Finding a crystal with a wanted elastic constant C12 among crystals that contain bismuth

We search 10 crystals that contain bismuth for an elastic constant C12 of 87 GPa, within 5 GPa. Candidates are calculated one by one with PBEsol in VASP 6.6.1. Earlier calculations give the volume per atom of each candidate:

```
candidate      structure  volume per atom (Å³)
YPtBi       half-Heusler                24.491
GaBi            wurtzite                31.639
GaBi         zinc blende                31.734
CsMgBi            P4/nmm                37.386
CaAuBi      half-Heusler                26.787
BiVO4             I4_1/a                12.595
Cs2NaBiCl6         Fm-3m                31.492
RbBiS2              R-3m                28.028
Al3BiO6               R3                10.002
Ga2InBi2As         I-4m2                30.394
```

Earlier results on crystals that contain bismuth show volume per atom and elastic constant C12 moving in opposite directions in most cases. So a larger volume per atom points to a lower elastic constant C12.

The first candidate is Ga2InBi2As. Its elastic constant C12 comes out as 28 GPa. The value is too low. Next comes YPtBi, whose volume per atom is smaller, at 24.491 Å³. It gives 69 GPa. Since the value is too low, the next candidate has a smaller volume per atom. That is BiVO4, with 12.595 Å³. Its result is 123 GPa. No crystal was found. Judging by the results and the search rule, the wanted volume per atom lies between 12.595 Å³ and 24.491 Å³. Every untried candidate falls outside this window. The nearest value came from YPtBi, with 69 GPa.